This section determines the strain along [111] under uniaxial stress that gives TbN (rock salt) a transverse strain of 0.310 %, within 0.030 %, from PBE calculations in VASP. The available settings are limited to -1.6, -0.8, +0.8 and +1.6 %.

The first run, at −0.8 %, gives 0.160 %. So far the result is too low. From physics, a crystal that is stretched in one direction usually shrinks across it. This points to −1.6 %, and the run gives 0.324 %. This lies within the tolerance of the target, and the search ends here.